This search covers 13 crystals that contain lead and looks for a minimum direct gap of 0.81 eV within 0.09 eV, using r2SCAN as implemented in VASP for one candidate after another.

Below is the mean atomic mass of each candidate, known before the search starts.

| candidate | structure | mean atomic mass (u) |
|---|---|---|
| Nb2SnPb3O9 | Pm | 71 |
| ZrAl2PbO6 | I-42m | 45 |
| ZrSnPb2O6 | Pm | 72 |
| MgPbSeS | P-6m2 | 86 |
| SrTi3Pb2O9 | Amm2 | 53 |
| Sr2HfPbO6 | I4/m | 66 |
| SnPbO3 | Cmcm | 75 |
| Ge3PbTe4 | R3m | 117 |
| BaSr2Hf4PbO12 | I4/mmm | 71 |
| Sr2MgPb2O7 | P-42_1m | 60 |
| HfPbS3 | cubic perovskite | 96 |
| MgSn2Pb3Te6 | C2/m | 137 |
| HfSnPb2O6 | P4mm | 81 |

A useful guide for crystals that contain lead: in earlier results, a higher mean atomic mass mostly came with a smaller minimum direct gap. We choose candidates with this in mind. The first candidate is BaSr2Hf4PbO12. Its minimum direct gap comes out as 4.32 eV. To bring the value down we choose a higher mean atomic mass: MgSn2Pb3Te6 has 137 u and gives 0.82 eV. That is within the tolerance, so this is the crystal we were looking for.